The search determines the biaxial strain in the (001) plane at which the density of AlFe (CsCl type) reaches 5.87 g/cm³ to within 0.01 g/cm³, using CHGNet 0.3.0 calculations in the chgnet package. Results are available solely for -2, -1, 0, +1 and +2 %.

Initially, at 0 %, the value is 5.82 g/cm³. The result is too low, and because stretching a crystal usually lowers its density, the correction points toward −2 %. The run there gives 5.90 g/cm³. A straight line through the last two runs reaches the target at about −1.2 %, and the nearest available setting, −1 %, gives 5.87 g/cm³. As this lies within the tolerance, no further runs are needed. The search took three runs.